## Finding the biaxial strain in the (001) plane that gives AlGaO3 (Cm) a chosen density

For AlGaO3 (Cm), the question is at which biaxial strain in the (001) plane the density reaches 5.00 g/cm³, within 0.01 g/cm³. Calculations with PBEsol in VASP answer it one run at a time. The calculations can only be carried out at a fixed set of settings, namely -4.5, -3, -1.5 and 0 %.

Starting at 0 %, the calculation returns 4.80 g/cm³. With the current result too low, physics offers a clear hint: stretching a crystal usually lowers its density. Following that hint, the search moves to -1.5 %, which gives 4.90 g/cm³.

The last two points, joined by a straight line, suggest about -3.0 %. So the next run is at -3 %, the nearest setting, with a result of 5.00 g/cm³. The value now falls within the accepted range around the target, so the search is complete after three runs.